PBE+D3(BJ) calculations in GPAW 26.7.0 are used to find at which biaxial strain in the (0001) plane the minimum direct gap of ZrHf3Se4S4 (P3m1) equals 0.718 eV, within 0.002 eV. Calculations can be carried out only at the following settings: 0, +0.8, +1.6 and +2.4 %.

Starting at 0 %, the result is 0.632 eV. Because the opening run used the extreme setting and fell short of the target, the remaining options all lie on one side of it. Next in line is +1.6 %, with a result of 0.725 eV. Since the results at 0 % and +1.6 % bracket the target, +0.8 % is tried next and gives 0.719 eV. That result lies within the tolerance, so the search stops here after three runs. An interpolation between the runs places exactly 0.718 eV at about +0.791 %.